This section describes a search among 16 crystals that contain magnesium for a band gap of 1.81 eV, within a tolerance of 0.20 eV. Each candidate was calculated in turn with r2SCAN as implemented in the unnamed code. The geometries entering these calculations come from a prior relaxation with PBEsol. Before the search, the mean atomic mass of each candidate was already available. It is listed below.

| candidate | structure | mean atomic mass (u) |
|---|---|---|
| MgSeO4 | Cmcm | 28 |
| MgCo2 | P6_3/mmc | 47 |
| MgCoPb2O4 | P4/mmm | 70 |
| Mg2Zn3O5 | R3m | 32 |
| MgHg2 | C2/m | 142 |
| Mg3CdO4 | Pm | 31 |
| MgSiO3 | P2_1/c | 20 |
| Mg3ZnO4 | Cmmm | 25 |
| K2Mg3Ga3 | R3m | 45 |
| MgZn4Se4S | R3m | 63 |
| MgCd4O5 | Cm | 55 |
| MgZn4O5 | R3m | 37 |
| MgSiN2 | I-42d | 20 |
| Mg14GaMo | Amm2 | 32 |
| MgIn2SnO6 | P-6m2 | 47 |
| MgSnP2 | I-42d | 51 |

Among crystals that contain magnesium, a higher mean atomic mass mostly goes with a smaller band gap, according to earlier results. This guides which candidate to try next.

1. The search begins with MgIn2SnO6. Its band gap is 0.19 eV.
2. This is below the target, so we turned to MgSiO3, whose mean atomic mass of 20 u is lower. Its result is 5.55 eV.
3. A straight line through the last two results puts the target at a mean atomic mass of about 39 u. Of the candidates left, MgZn4O5 comes nearest (37 u), and it gives 1.45 eV.
4. Too low a value calls for a lower mean atomic mass. The next candidate is Mg2Zn3O5, at 32 u, and it gives 1.77 eV.

The search is complete: this is the crystal being looked for.